## Finding a wanted density within crystals of two elements

The target was a density of 7.0 g/cm³, within 0.1 g/cm³, among 11 crystals of two elements. Calculations used revPBE+D3(BJ) in VASP, one candidate at a time.

The candidates and their known mean atomic masses are listed below.

```
candidate    structure  mean atomic mass (u)
CdF2          fluorite                  50.1
NaCl         CsCl type                  29.2
VO2             rutile                  27.6
InP        zinc blende                  72.9
MoSi2           P6_222                  50.7
BaO          rock salt                  76.7
BAs        zinc blende                  42.9
TiC            WC type                  29.9
CrF2         CdI2 type                  30.0
InAs         rock salt                  94.9
SnO2          P4_2/mnm                  50.2
```

For crystals of two elements, earlier results indicated that the density was mostly higher when the mean atomic mass was higher. Candidates were picked on that basis.

The search began with CdF2, which gave 6.1 g/cm³. Below target, so the search moved to a higher mean atomic mass: InP (72.9 u) gave 4.8 g/cm³. The rule of thumb failed for InP, whose result lay further from the target. The mean atomic mass was therefore not the whole story, and the search proceeded. Since the value fell short of the target, InAs was chosen for its higher mean atomic mass of 94.9 u. Its result was 7.0 g/cm³. The match was found here, after three runs.